Finding the shear strain between [11-20] and [1-100] that gives HfSe2 (CdI2 type) the wanted band gap

Here the target is a band gap of 5.21 eV for HfSe2 (CdI2 type), within 0.01 eV, and the quantity we vary is the shear strain between [11-20] and [1-100]. Calculations are done with ωB97X in VASP 6.6.1. The crystal structures had been relaxed with HSE06+D3 before these calculations. Keep in mind that calculations are available only at 0, +1.12, +2.25 and +3.38 %, so the answer has to be one of these settings.

A first run at 0 % gives 5.32 eV. Result of the first run, at an extreme setting: too high. Settings on one side are therefore excluded, and +1.12 % is run next. It gives 5.26 eV. A linear estimate from the last two points puts the target near +2.1 %. We take the closest setting, +2.25 %, and obtain 5.21 eV. The target is met within the tolerance, and the search is complete.